The task is to find, among 12 crystals that contain sodium, a crystal whose density is 6.871 g/cm³, to within 0.100 g/cm³. Each candidate is calculated in turn with PET-OMat-S in UPET 0.3.1.

Each candidate's mean atomic mass is known in advance. The values are as follows.

```
candidate      structure  mean atomic mass (u)
Na2O        antifluorite                  20.7
Cs2NaMoF6          Fm-3m                  49.9
NaSrIn2          Heusler                  85.1
Na4PdPtAs4          C2/m                  69.3
NaBi              P4/mmm                 116.0
K3NaPb8             P3m1                 149.8
Na2PdI6           I4/mmm                 101.5
NaSmNi4Si2         P-6m2                  58.0
NaCrSeS              R3m                  46.5
NaZnGe            P4/nmm                  53.7
NaAgO             I4/mmm                  49.0
NaLiCu2Se2          P4mm                  52.5
```

For crystals that contain sodium, a higher mean atomic mass has mostly gone together with a higher density in earlier results. We use this to decide which candidate to try.

First we calculate Na2O and obtain 2.358 g/cm³.

That is too low, so the next candidate should have a higher mean atomic mass: K3NaPb8, at 149.8 u. It gives 6.940 g/cm³.

With this result the search ends: this crystal is the one that was looked for.